# The biaxial strain in the (001) plane that gives SrZrTiPbO6 (F-43m) a chosen minimum direct gap

The task is to find a biaxial strain in the (001) plane for SrZrTiPbO6 (F-43m). At that biaxial strain in the (001) plane, the minimum direct gap should be 2.354 eV, within 0.010 eV. Calculations with PBE in VASP answer this. The settings at which a calculation may be performed are restricted to 0, +1.2, +2.4 and +3.6 %.

A first calculation at 0 % gives 2.460 eV. The first run used a setting at one end of the range. Its result was too high. Only settings on one side remain. The next run uses +1.2 %. It gives 2.380 eV. The value moved toward the target. It did not reach it. A run at +3.6 %, further in the same direction, gives 2.259 eV. Now the target is enclosed by the runs at +1.2 % and +3.6 %. The next setting, +2.4 %, sits between them. It gives 2.314 eV. The available settings cannot reach 2.354 eV. The target lies between the results of the neighbours +1.2 % and +2.4 %. Each result is outside the tolerance. The nearer one belongs to +1.2 %: 2.380 eV. On a straight line, the target would be reached at about +1.7 %.